## The biaxial strain in the (001) plane at which ZrHfSi2O8 (I-4m2) attains a prescribed band gap

The aim is to find the biaxial strain in the (001) plane at which the band gap of ZrHfSi2O8 (I-4m2) reaches 4.84 eV within 0.02 eV. Each run uses PBE in ABINIT. Structure relaxation had been done separately with LDA. Only the settings -3, -1.5, 0, +1.5 and +3 % are available for calculation.

Run 1 is at 0 % and gives 4.97 eV. This is above the target. Since one run gives no direction, a second is made at -1.5 %. The result is 5.07 eV. A linear estimate from the last two runs places the target near +1.9 %. The run at +1.5 %, the nearest available setting, gives 4.84 eV. The target is met within the tolerance. The search ends with this run.